Which of 12 crystals that contain aluminium has a band gap of 5.16 eV, within 0.20 eV? To answer this, HSE06 calculations are run in VASP on one candidate after another. The crystal structures were not relaxed with the method used for the properties but, in a preceding step, with PBEsol.

The mean atomic mass of every candidate is already known and is listed in the following table.

| candidate | mean atomic mass (u) |
|---|---|
| YbGdAl2O6 (P-3m1) | 48 |
| Cs2AlAgF6 (Fm-3m) | 51 |
| Al3Ga3Sb2As2P2 (Pc) | 62 |
| AlGaCu2O4 (C2/m) | 36 |
| Al5In2As7 (I-4m2) | 64 |
| AlGa2As3 (Imm2) | 65 |
| Al3InSb4 (Amm2) | 85 |
| Al4Ga2Sb5N (P3m1) | 73 |
| ScAl2GaO6 (P-3m1) | 26 |
| AlTe (rock salt) | 77 |
| ScAl3In2N6 (P31m) | 37 |
| AlSbAs2 (P-4m2) | 75 |

Among crystals that contain aluminium, earlier results show that those with a higher mean atomic mass mostly have a smaller band gap. This trend guided the choice of candidates.

For AlTe, the first candidate, the band gap is 0.00 eV.

With the result too low, AlGaCu2O4 is chosen next for its lower mean atomic mass of 36 u. It gives 2.96 eV.

This is too low, so a crystal with a lower mean atomic mass is tried next: ScAl2GaO6, whose mean atomic mass is 26 u. It gives 5.16 eV.

This crystal is therefore the one that was sought, found after three runs.